**SiO2 (P3_221): in-plane stress against biaxial strain in the (0001) plane**

For SiO2 (P3_221), the in-plane stress is to be brought to −0.542 GPa within 0.080 GPa by choosing the biaxial strain in the (0001) plane. Runs use non-SCC DFTB in DFTB+ 25.1. The choice is restricted to -1, -0.5, +0.5 and +1 %.

First run at −0.5 %: the result is −0.389 GPa. The value so far is too high. Since more stretching needs more tensile stress, the next setting is −1 %, on the side this points to. It gives −0.795 GPa. No setting meets the tolerance. The target of −0.542 GPa lies between the results for −1 % and −0.5 %, which are neighbouring settings, but neither is close enough. The nearer is −0.5 %, at −0.389 GPa. A straight line between the two results reaches −0.542 GPa at about −0.69 %.